The task: find, among 16 crystals of space group Cmc2_1, a crystal whose band gap equals 1.688 eV to within 0.200 eV. LDA calculations in GPAW handle one candidate at a time. Before these calculations, r2SCAN relaxes the crystal structures.

Each candidate comes with a known mean atomic mass, listed below.

```
candidate  mean atomic mass (u)
NbBiO4                     61.0
Ga4CO4                     39.4
CdHg2SeS2                 109.4
RbKTe3                    101.5
Al4CO4                     20.4
LaTaO4                     64.0
Ba2YInSe5                  97.0
MoSbP                      82.9
Zn2CdS3                    56.6
ScTaO4                     48.3
MoP2                       52.6
Li2SiO3                    15.0
Li2GeS3                    30.4
Li2SnO3                    30.1
Zn2CdTe3                  104.3
AuSi2N3                    49.2
```

Earlier results on crystals of space group Cmc2_1 guide the search. In that group, crystals whose mean atomic mass is higher mostly have a smaller band gap.

The search begins with Li2SiO3 and obtains 5.268 eV.

The result exceeds the target. Next comes Ba2YInSe5, whose mean atomic mass is higher at 97.0 u, and it yields 1.027 eV.

Fitting a straight line to the last two results places the target at a mean atomic mass of about 84.2 u. MoSbP, at 82.9 u, is the closest of those left, and its result is 0.000 eV.

The result for MoSbP moves away from the target, against the rule of thumb, so the mean atomic mass is not all that counts. The search continues. We need a lower mean atomic mass and take AuSi2N3, with 49.2 u. It returns 1.772 eV.

With this the target 1.688 eV is reached, and this crystal is our answer. The search uses four runs.